## Selecting among crystals that contain oxygen by band gap

This section identifies which of 12 crystals that contain oxygen reaches a band gap of 2.964 eV to within 0.100 eV. Each candidate is calculated in turn with PBE in CP2K 2026.2. Earlier calculations provide the formation energy of each candidate, listed as follows.

| candidate | structure | formation energy (eV/atom) |
|---|---|---|
| Zr3SiO8 | R-3m | -3.0271 |
| NaTa2AgO6 | R3 | -2.4061 |
| CdSO4 | Cmcm | -1.2655 |
| WSO2 | P4/mmm | -1.4861 |
| LuScAl2O6 | P2_1/c | -3.0553 |
| YScO3 | P3m1 | -3.4574 |
| Ti2SnPbO6 | P4mm | -2.2938 |
| In2GeSnO6 | R3 | -1.3388 |
| Li2TaZnO4 | P-6m2 | -2.0710 |
| NaLiTa2O6 | Cmmm | -2.7184 |
| NaCoO2 | R-3m | -1.3035 |
| HfTi2Pb3O9 | P4mm | -2.4007 |

Among crystals that contain oxygen, a higher formation energy mostly goes with a smaller band gap, according to earlier results. The search uses this trend.

For WSO2, the first candidate, the band gap comes out as 0.000 eV. Since the result falls short of the target, the next candidate has a lower formation energy. This is YScO3 (-3.4574 eV/atom), which gives 3.576 eV. A straight line through the last two results puts the target at a formation energy of about -3.1200 eV/atom. Of the remaining candidates, LuScAl2O6 comes nearest (-3.0553 eV/atom), and it gives 2.982 eV. This crystal is therefore the one sought, found after three runs.